Goal: a volume per atom of 13.303 Å³ (within 0.010 Å³) for Co2RuSi6 (P-3m1), reached by changing the strain along [0001] under uniaxial stress. Calculations were done with PBEsol in Quantum ESPRESSO 7.5. The possible settings were -3, -1.5, 0, +1.5 and +3 %, and runs were restricted to these.

We started at 0 %, which gave 13.206 Å³. Because stretching a crystal usually gives it more volume and the last result was too low, the next setting followed directly: +3 %. Its run gave 13.302 Å³. The value was within the tolerance, so we stopped after two runs.